The aim is the biaxial strain in the (110) plane at which the density of states near the Fermi level of Ti (fcc) comes to 1.46 states/eV per atom, within 0.01 states/eV per atom. The runs use LAK in VASP 6.6.1. Structures come from a prior relaxation with PBE. Only the settings -3, -1.5, 0, +1.5 and +3 % can be computed.

The search starts at 0 %, which gives 1.42 states/eV per atom. This is too low, and a single run does not show which way to go. A second run at +1.5 % gives 1.44 states/eV per atom. The linear estimate from the last two runs is about +3.0 %. The closest setting available is +3 %, which gives 1.47 states/eV per atom. The value falls within the tolerance, and no further runs are needed.